Crystals that contain antimony: a search by effective electron mass

Here we have 15 crystals that contain antimony, and we look for one with an effective electron mass of 0.723 mₑ, within 0.030 mₑ. The effective electron mass is calculated for one candidate at a time with PBEsol+D3(BJ) in SIESTA 5.4.2. Earlier calculations give us the band gap of every candidate, listed here:

\begin{tabular}{lr}
\hline
candidate & band gap (eV) \\
\hline
AlGa6Sb2As5 (Cm) & 0.343 \\
Al7Sb4P3 (Imm2) & 0.634 \\
Li3SbO4 (P-43m) & 3.321 \\
Al2SbAs (R3m) & 0.588 \\
Al5SbAs4 (R3m) & 0.541 \\
BiSbO4 (C2/c) & 2.502 \\
Al3In2Sb2As3 (Cm) & 0.803 \\
AlBSbP (P3m1) & 0.631 \\
SbO2 (C2/c) & 1.961 \\
Al4InSb2As3 (Cm) & 1.092 \\
GaBSbP (R3m) & 0.683 \\
KMgSb (P4/nmm) & 1.377 \\
AlBSbP (R3m) & 0.657 \\
Al3Sb2As (I-4m2) & 0.988 \\
InBSbP (R3m) & 0.478 \\
\hline
\end{tabular}

Earlier results for crystals that contain antimony show that those with a larger band gap mostly have a larger effective electron mass. We use this to guide our choice.

For AlGa6Sb2As5, the first one we try, the effective electron mass is 0.033 mₑ. The value is below the target. We move to a larger band gap and pick BiSbO4, with 2.502 eV, which gives 0.713 mₑ. This is the one we were after, with the target of 0.723 mₑ met, and the search ends after two runs.